Goal: the biaxial strain in the (0001) plane at which the band gap of WS2 (P6_3/mmc) reaches 0.557 eV, within 0.020 eV. Calculations with PBE+D3(BJ) in GPAW 26.7.0 answer this. Only the settings 0, +1.2, +2.4 and +3.6 % are available for runs.

The first result, at 0 %, is 0.874 eV. Since the first run, at an extreme setting, came out too high, settings on only one side are left. Next: +1.2 %, giving 0.864 eV. The step helped but fell short, so we go further, to +2.4 %, which gives 0.758 eV. A straight line through the last two runs reaches the target at about +4.7 %. The nearest available setting, +3.6 %, gives 0.546 eV. This is within tolerance of the target, so the search ends.